## Dependence of the density of states near the Fermi level of FeNi2Pt (Pmmm) on biaxial strain in the (001) plane

The question addressed was at what biaxial strain in the (001) plane the density of states near the Fermi level of FeNi2Pt (Pmmm) would be 1.126 states/eV per atom, with a tolerance of 0.006 states/eV per atom. It was answered by a series of PBEsol calculations in VASP 6.6.1. Only the settings -0.8, 0, +0.8 and +1.6 % were accessible to the calculations.

At +1.6 %, the initial calculation yielded 1.162 states/eV per atom.

Because the opening run sat at an extreme of the range and its result exceeded the target, the search continued from the one side left open. Setting 0 % was tried next and yielded 1.082 states/eV per atom.

A straight line through the last two results reached the target at about +0.88 %. The nearest available setting was +0.8 %, which gave 1.123 states/eV per atom.

As this was within the tolerance, the search stopped at that point.